# Selection of a crystal with a target minimum optical phonon frequency from crystals of two elements

The question addressed here is which of 12 crystals of two elements has a minimum optical phonon frequency of 353 cm⁻¹, within 10 cm⁻¹. The minimum optical phonon frequency is calculated with r2SCAN in VASP, one candidate at a time.

The following table lists the volume per atom of the candidates, taken from earlier calculations.

| candidate | structure | volume per atom (Å³) |
|---|---|---|
| Si3Ge | P-4m2 | 20.7 |
| MgPd | P4/mmm | 15.6 |
| TiSi | Cmcm | 14.8 |
| PdBi | NiAs type | 22.7 |
| SiGe | R-3m | 21.4 |
| RuW | P4/mmm | 14.8 |
| MoN | WC type | 10.1 |
| GaP | R-3m | 20.3 |
| TaRh3 | Cu3Au type | 14.5 |
| SiGe3 | P-6m2 | 22.0 |
| CsN2 | I4/mmm | 25.8 |
| YB2 | P6/mmm | 12.1 |

Within crystals of two elements, earlier results show a lower minimum optical phonon frequency mostly accompanying a larger volume per atom, which guides the selection.

Starting with MoN, the calculation gives a minimum optical phonon frequency of 496 cm⁻¹. This is too high, so a crystal with a larger volume per atom is taken next: MgPd, whose volume per atom is 15.6 Å³. It gives 238 cm⁻¹. A straight line through the last two results puts the target at a volume per atom of about 13.1 Å³. Of the remaining candidates, YB2 comes nearest (12.1 Å³), and it gives 352 cm⁻¹. This crystal is the one looked for, and no further candidates need to be examined.